At which share of Au replaced by Pd does the density of CuAuSn2 (R3) reach 8.84 g/cm³, within 0.06 g/cm³? Calculations with PBEsol in VASP answer this. Values are available at 0, 33.3, 66.7 and 100 %. Other settings have no entries.

Run 1 is at 33.3 %. The result is 9.73 g/cm³. This is too high. One run does not show which way to go, so a second run is made at 66.7 %. It gives 9.33 g/cm³.

The last step helped, but not enough. Next is 100 %. It gives 8.85 g/cm³. That is within the tolerance. In total the search took three runs.